## Identifying a crystal with the required maximum gap near the Fermi level from among indium-doped crystals

The task is to find which of 9 indium-doped crystals has a maximum gap near the Fermi level of 4.85 eV, to within 0.08 eV. The maximum gap near the Fermi level is calculated for one candidate at a time with r2SCAN in VASP.

The table below lists the change in volume per atom of every candidate, as obtained in earlier calculations.

```
candidate,crystal structure,defect,change in volume (%)
Mg5Te3Se2,R-3m,"In-doped, cell of 30 atoms",1.49
Ga6As5P,P3m1,"In-doped, cell of 36 atoms",1.21
Al4GaSb2As3,Imm2,"In-doped, cell of 30 atoms",1.35
Al2AsP,R3m,"In-doped, cell of 28 atoms",1.54
HfZn2SnO6,R3,"In-doped, cell of 40 atoms",2.37
Sc5AlN6,C2/m,"In-doped, cell of 24 atoms",0.93
MgF2,P4_2/mnm,"In-doped, cell of 24 atoms",7.20
GaAlAs2,Cm,"In-doped, cell of 32 atoms",1.40
MgZnO2,P4/mmm,"In-doped, cell of 32 atoms",4.25
```

Past results for indium-doped crystals suggest that a larger change in volume per atom mostly means a larger maximum gap near the Fermi level, and this is used to guide the search.

1. In-doped GaAlAs2 was calculated first and gives 1.62 eV.
2. Next comes In-doped MgF2, chosen for its larger change in volume per atom of 7.20 % because the last result was too low, and it yields 4.81 eV.

This crystal meets the requirement, and no further candidates need checking.